## Tuning the density of W2MoSe3S3 (Cm) by biaxial strain in the (001) plane

This search finds the biaxial strain in the (001) plane that brings the density of W2MoSe3S3 (Cm) to 7.886 g/cm³, with a tolerance of 0.020 g/cm³. All runs were done with PBE+D3(BJ) in VASP 6.6.1. Keep in mind that the calculations are available at -1.5, -0.75, 0, +0.75 and +1.5 % and at no other settings.

A first calculation at +1.5 % returns 7.708 g/cm³.
The current value is too low, and stretching a crystal usually lowers its density. This points to 0 % as the next setting. The run gives 7.873 g/cm³.
That result is close enough to the target, and the search ends.